Effective hole mass among crystals that contain aluminium

Among 12 crystals that contain aluminium, one is sought whose effective hole mass equals 0.768 mₑ to within 0.070 mₑ. Candidates are calculated in turn with PBEsol, using SIESTA 5.4.2. The crystal structures had previously been relaxed with PBE, and these calculations were made on the relaxed structures.

Listed below is the band gap of each candidate, as found in earlier calculations.

| candidate | structure | band gap (eV) |
|---|---|---|
| Al3InP4 | Cm | 1.578 |
| LaScAl2O6 | P-3m1 | 3.371 |
| Al5As4P | I-4m2 | 1.402 |
| SrAl4PbTe8 | P422 | 1.444 |
| TaAlSi2O8 | I-4m2 | 3.589 |
| Sc2AlN3 | C2/c | 0.461 |
| Al2Cu2TeSe3 | C2 | 0.926 |
| ScAlO3 | C2/m | 3.944 |
| AlGa4As5 | I-4 | 0.558 |
| Al2Ga3P5 | I-4m2 | 1.450 |
| Al5InN6 | R3 | 2.899 |
| La2ScAlO6 | P4/mmm | 2.852 |

For crystals that contain aluminium, previous results indicate that the effective hole mass is mostly larger where the band gap is larger. The choice of the next candidate is based on this trend. For LaScAl2O6, the first candidate, the calculation yields 1.647 mₑ. As the result exceeds the target, the next candidate should have a smaller band gap. Al3InP4, with 1.578 eV, gives 0.376 mₑ. Being too low, this result points to a crystal with a larger band gap. The choice falls on La2ScAlO6 (2.852 eV), which yields 0.760 mₑ. This crystal therefore meets the requirement, and the search ends.